# Biaxial strain in the (10-10) plane required for a target volume per atom in Li2WGeO6 (R-3)

This memo describes a search for the biaxial strain in the (10-10) plane at which Li2WGeO6 (R-3) has a volume per atom of 10.159 Å³, within 0.030 Å³. Each run is a calculation with PBE in Quantum ESPRESSO. Runs are possible at 0, +1.2, +2.4 and +3.6 % and at no other setting.

At 0 %, the first calculation gives 9.813 Å³. So far the result is too low. It is known that stretching a crystal usually gives it more volume, and this points to +1.2 % as the next setting. That run gives 9.979 Å³.

A straight line through the last two runs reaches the target at about +2.5 %. The nearest available setting is +2.4 %, which gives 10.150 Å³. With this result inside the tolerance, the search for 10.159 Å³ is complete after three runs.